**Finding a crystal with a given density among crystals of two elements**

We seek, among 12 crystals of two elements, a crystal with a density of 10.4 g/cm³. A deviation of 0.3 g/cm³ is accepted. Each candidate is calculated separately with SevenNet-0, using SevenNet 0.13.0.

The mean atomic mass requires no new calculation. The table shows it for every candidate.

```
candidate    structure  mean atomic mass (u)
SiO2            I4/mmm                    20
CrAs              Pnma                    63
Ni4N             Pm-3m                    50
CdO        zinc blende                    64
WGe2            P6_222                   110
CsSi              Cmcm                    80
WAs2            P6_222                   111
TaSi2             Fddd                    79
ScAl3       Cu3Au type                    31
LuFe2      cubic Laves                    96
InTe         rock salt                   121
V2O3              Pnma                    30
```

Earlier results suggest a rule that holds for crystals of two elements. Where the mean atomic mass is higher, the density is mostly higher as well. We follow this rule in choosing candidates. The first candidate is TaSi2. Its density comes out as 8.9 g/cm³. The result lies below the target. We therefore turn to a crystal with a higher mean atomic mass: LuFe2, at 96 u. Its value is 10.4 g/cm³. This is the crystal we were looking for.